Dependence of the volume per atom of Zr2NbO6 (I4/mmm) on biaxial strain in the (110) plane

This section determines, by PBEsol calculations in Quantum ESPRESSO 7.5, the biaxial strain in the (110) plane that brings the volume per atom of Zr2NbO6 (I4/mmm) to 10.96 Å³ within 0.03 Å³. Only the settings 0, +1.2, +2.4 and +3.6 % can be computed.

The first run, at 0 %, gives 10.58 Å³. The setting +2.4 % is chosen next, since the value so far is too low and stretching a crystal usually gives it more volume. The calculation at +2.4 % gives 10.97 Å³. The result lies within the tolerance, so the search ends here.